The question was which pressure gave AlBSbP (P3m1) a minimum direct gap of 1.11 eV, within 0.02 eV. It was answered with calculations using PBEsol in VASP 6.6.1. The set of settings at which runs could be made was restricted to 0, 3, 6, 9 and 12 GPa.

Starting at 6 GPa, the calculated value was 1.29 eV. Being too high, the first result alone did not indicate which way to move. A second run at 0 GPa gave 1.11 eV. The target was reached at 0 GPa, with 1.11 eV, after two runs.